I want to know at which strain along [0001] under uniaxial stress the minimum direct gap of Mg4ZnHgAs4 (P3m1) reaches 0.397 eV, within 0.010 eV. I answer this with TPSS calculations in VASP. The available runs cover -4.5, -3, -1.5 and 0 % and nothing in between.

Starting at 0 %, I obtain 0.229 eV. My first run used a setting at one end of the available range, and the value came out too low. That left only the settings on one side. I ran -3 % next, and it gave 0.398 eV. That is close enough, so no further runs were needed. By interpolation between runs, the value would be exactly 0.397 eV at about -2.98 %.